Among 9 crystals of space group P4/mmm, we look for one with a longitudinal speed of sound of 7.28 km/s, within 0.10 km/s. Each candidate is calculated in turn with PBEsol in the unnamed code.

The candidates and their volumes per atom, as found in earlier calculations, are these:

```
candidate   volume per atom (Å³)
BaGe2PbO6                  11.64
HfTi2NbN4                  10.23
NiPt2Sn                    14.96
NbMo3                      15.79
Zn2AsH                     13.90
MgZr2As3Cl                 21.55
ZrTaCN                     11.43
Ti2InW                     17.00
Al5CuRuW                   14.02
```

For crystals of space group P4/mmm, previous calculations show a trend: as the volume per atom rises, the longitudinal speed of sound mostly falls. A larger volume per atom therefore suggests a lower longitudinal speed of sound.

1. Starting with BaGe2PbO6, we obtain a longitudinal speed of sound of 6.21 km/s.
2. The result is below the target. We turn to HfTi2NbN4, whose volume per atom is smaller at 10.23 Å³, and obtain 7.93 km/s.
3. A straight line through the last two results puts the target at a volume per atom of about 10.76 Å³. Of the remaining candidates, ZrTaCN comes nearest, with 11.43 Å³, and it gives 7.16 km/s.

No crystal meeting the condition was found in three runs. Taken together with the guiding rule, the results narrow the wanted volume per atom to the interval between 10.23 Å³ and 11.43 Å³. The untried candidates all lie outside it, so the search ends. The closest value obtained was 7.16 km/s, for ZrTaCN.